Using PET-OMAD-S in UPET, runs at several settings of the pressure are made until the lattice parameter c of Al5AuW2 (P4/mmm) lies within 0.01 Å of 8.20 Å. The available settings are limited to 0, 5, 10 and 15 GPa.

The first run, at 10 GPa, gives 8.04 Å. Given that pressure usually shortens the lattice parameters and that the present value is too low, the next run uses 0 GPa. Its result is 8.20 Å. With this result inside the tolerance, the search is complete after two runs.